Goal: find which of 12 crystals that contain potassium has a Young's modulus of 55.85 GPa, within 10.00 GPa. We calculate the Young's modulus one candidate at a time with PBEsol in the unnamed plane-wave code.

For each candidate, the formation energy is already known from earlier calculations. The table collects these values.

| candidate | structure | formation energy (eV/atom) |
|---|---|---|
| K2TaVO6 | Fm-3m | −2.453 |
| KSrTi2O6 | P4/mmm | −2.799 |
| CsRbK2Nb4O12 | I4/mmm | −2.514 |
| KMgScN2 | P-4m2 | −0.859 |
| KIn2TlC2 | P-6m2 | 0.847 |
| K4PbP2 | R-3m | −0.103 |
| KLaZrO4 | P4/nmm | −3.104 |
| K4PdPt | R-3m | 0.174 |
| KSnSb | P6_3mc | −0.331 |
| RbKAlAgF6 | F-43m | −2.775 |
| KZnF3 | cubic perovskite | −2.557 |
| K5BaSrSb3 | I-4m2 | −0.599 |

The choice follows a trend from earlier results: in crystals that contain potassium, the formation energy and Young's modulus mostly move in opposite directions, so a higher formation energy points to a lower Young's modulus.

Starting candidate K4PdPt. Result: 17.88 GPa. Below target, so a lower formation energy is next: KSnSb (−0.331 eV/atom) gives 33.83 GPa. We fit a straight line to the last two results and find a formation energy of about −1.028 eV/atom. Among the rest, KMgScN2 (−0.859 eV/atom) is nearest. It gives 58.83 GPa. This is the crystal we want, and the search ends.